This search covers 13 crystals of space group Pmm2. It looks for a Young's modulus of 200.88 GPa, within 8.00 GPa. Each run is an LDA calculation in VASP for a single candidate. Input data: the volume per atom of each candidate, from earlier calculations.

| candidate | volume per atom (Å³) |
|---|---|
| WMoN2 | 9.887 |
| BaSrTiSnO6 | 12.737 |
| CdSnTeSe | 26.758 |
| Al6Sb2As3P | 24.027 |
| NiAg5Sn2 | 16.627 |
| Zn2PdRu | 13.362 |
| Cd4Te2SeS | 29.220 |
| AlGaIn2Sb2As2 | 27.767 |
| SrZr2PbO6 | 13.984 |
| LiInTeO | 20.059 |
| MgZn2CdO4 | 12.370 |
| Al4AsP3 | 20.710 |
| AlGa3SbAs3 | 23.613 |

Among crystals of space group Pmm2, a larger volume per atom mostly goes with a lower Young's modulus. Earlier results show this. The search uses it as a guide. The search starts with AlGa3SbAs3. The calculated Young's modulus is 101.11 GPa. The result falls short. The search moves to a smaller volume per atom. The candidate is NiAg5Sn2, at 16.627 Å³. The result is 91.87 GPa. The step to NiAg5Sn2 went the wrong way. The volume per atom is therefore not the only factor. Since the value is too low, WMoN2 follows. Its volume per atom of 9.887 Å³ is smaller. The calculation gives 461.91 GPa. By a straight line through the last two points, the target needs a volume per atom of about 14.641 Å³. Of the remaining crystals, SrZr2PbO6 is closest with 13.984 Å³. It yields 166.13 GPa. A straight line through the last two results puts the target at a volume per atom of about 13.503 Å³. Among those left, Zn2PdRu comes nearest, at 13.362 Å³. It gives 197.20 GPa. This is the crystal looked for. The search concludes.